This section determines the pressure for which the density of NbCl4 (C2/m) is 3.24 g/cm³ within 0.01 g/cm³. All runs use PBE+D3(BJ) in GPAW 26.7.0. Runs are available at 0, 0.5, 1 and 2 GPa and at no intermediate or further settings.

The first calculation is done at 2 GPa and gives 3.52 g/cm³. Because pressure raises the density, a value that is too high indicates which side to search. The next setting was 1 GPa, and the result was 3.40 g/cm³. Drawing a straight line through the last two points puts the target near -0.33 GPa. The run at 0 GPa, the nearest available setting, gives 3.24 g/cm³. Since this is close enough to 3.24 g/cm³, the search is complete.